## On the biaxial strain in the (100) plane required for a chosen strain normal to the plane in Cd4HgTe3S2 (Cm)

We determine the biaxial strain in the (100) plane at which the strain normal to the plane of Cd4HgTe3S2 (Cm) reaches -2.09 % to within 0.20 %, using PBE calculations in VASP. The search is restricted to the discrete settings -2, -1, +1 and +2 %.

A first run is performed at -1 % and gives 1.02 %. The result to date is too high. It is established that a crystal that is stretched in a plane usually gets thinner across it, so the search continues with +2 %, for which a value of -1.97 % is obtained. This value meets the target within the tolerance, and no further calculations are required.